The question is which of 10 crystals that contain magnesium has a maximum zone-centre phonon frequency without LO shift of 409.3 cm⁻¹, within 9.0 cm⁻¹. The maximum zone-centre phonon frequency without LO shift was calculated for one candidate at a time, with PET-MAD-S 1.6 in UPET 0.3.1.

For each candidate, the mean nearest-neighbour distance from earlier calculations is as follows.

```
candidate	mean nearest-neighbour distance (Å)
MgF2 (fluorite)	2.129
Mg2IBr3 (P-6m2)	2.635
LuMg (CsCl type)	3.211
MgZn5Se3S3 (P3m1)	2.376
Mg3AsP (Cmme)	2.605
Li2Mg (cubic Laves)	2.923
SrMgS2 (R-3m)	2.755
MgZn3HgSe5 (R3m)	2.486
MgGeAs2 (I-42d)	2.487
BaMgC4 (Cmmm)	1.693
```

For crystals that contain magnesium, previous results indicate that the mean nearest-neighbour distance and the maximum zone-centre phonon frequency without LO shift tend to move in opposite directions: where the mean nearest-neighbour distance is larger, the maximum zone-centre phonon frequency without LO shift is mostly lower. This informs the order of candidates.

1. The calculation for MgZn3HgSe5, the first candidate, gives 321.4 cm⁻¹.
2. Too low, so MgZn5Se3S3 was next, as its mean nearest-neighbour distance of 2.376 Å is smaller. The result was 369.0 cm⁻¹.
3. A linear estimate from the last two results points to a mean nearest-neighbour distance near 2.283 Å. The closest remaining candidate is MgF2, at 2.129 Å, which gives 413.5 cm⁻¹.

This crystal is accordingly the one that was being looked for, and no further candidates need to be examined.